## Finding a chosen formation energy among crystals that contain aluminium

Here the question is which of 9 crystals that contain aluminium gives a formation energy of -0.728 eV/atom. A deviation of 0.020 eV/atom is allowed. The formation energy is calculated candidate by candidate, using PBE in VASP 6.6.1. For each candidate, the mean nearest-neighbour distance has already been calculated. The values are collected below.

| candidate | mean nearest-neighbour distance (Å) |
|---|---|
| Al2NiAg (C2/m) | 2.5638 |
| K2NaAlAs2 (Ibam) | 2.8937 |
| Zr2AlC (P6_3/mmc) | 2.4881 |
| AlGaBiAs (R3m) | 2.5683 |
| NbAl2Ni (I-4m2) | 2.6898 |
| ScAlGaN3 (Imm2) | 2.0853 |
| Al4Te2SeS (Pm) | 2.5005 |
| Al4Ni3Pt (R3) | 2.4477 |
| LuAlAu (half-Heusler) | 2.8222 |

The choice is guided by earlier results. In crystals that contain aluminium, the mean nearest-neighbour distance and the formation energy mostly rise together. A larger mean nearest-neighbour distance points to a higher formation energy.

NbAl2Ni is calculated first. The result is -0.278 eV/atom.

Too high. The next candidate needs a smaller mean nearest-neighbour distance. That is Al4Ni3Pt, at 2.4477 Å. Its result is -0.740 eV/atom.

The value lies within the tolerance. The crystal we wanted has been found.